Using PBE in VASP 6.6.1, runs on CoRuSn2 (P2_1) are made at several values of biaxial strain in the (010) plane until the volume per atom comes to 16.84 Å³, within 0.02 Å³. Only the settings -1, -0.5, 0, +0.5 and +1 % were available for the calculations.

The initial run at -1 % returned 16.74 Å³. Since the value so far is too low and stretching a crystal usually gives it more volume, the search continued with 0 %. This run gave 16.92 Å³. A straight line through the last two runs reaches the target at about -0.44 %. The nearest available setting, -0.5 %, gave 16.83 Å³. The target is thus met within the tolerance, and the search concludes.